The question here is the biaxial strain in the (0001) plane at which ZnS (P6_3mc) attains a volume per atom of 19.36 Å³, within 0.04 Å³, and it is answered by calculations with PET-MAD-S 1.6 in UPET 0.3.1. Runs could be performed at -1.6, -0.8, 0, +0.8 and +1.6 % and at no other settings.

A first calculation at 0 % gives 19.59 Å³.
Here the value was too high, and stretching a crystal usually gives it more volume. The next setting chosen on that basis was -1.6 %, giving 19.16 Å³.
Drawing a straight line through the last two results puts the target near -0.86 %, so the next run is at -0.8 %, the closest setting available. It gives 19.38 Å³.
That result is within the tolerance, and no further runs were needed.

Listed below, in order of execution, are all the runs discussed so far.

| strain (%) | volume per atom (Å³) |
|---|---|
| 0 | 19.59 |
| -1.6 | 19.16 |
| -0.8 | 19.38 |